This entry finds the biaxial strain in the (0001) plane at which the minimum direct gap of KCaCO3F (P-6m2) reaches 4.281 eV, within 0.006 eV. Calculations with PBE in VASP supply each value. Runs are possible at -2, -1, 0, +1 and +2 % only.

A first run at 0 % returns 4.354 eV.

The value is too high, and a single run gives no direction, so the next run uses -1 %. It yields 4.381 eV.

By a linear estimate from the last two runs, the target lies at about +2.7 %. At the nearest setting, +2 %, the result is 4.279 eV.

This meets the target of 4.281 eV within the tolerance, so no further run follows.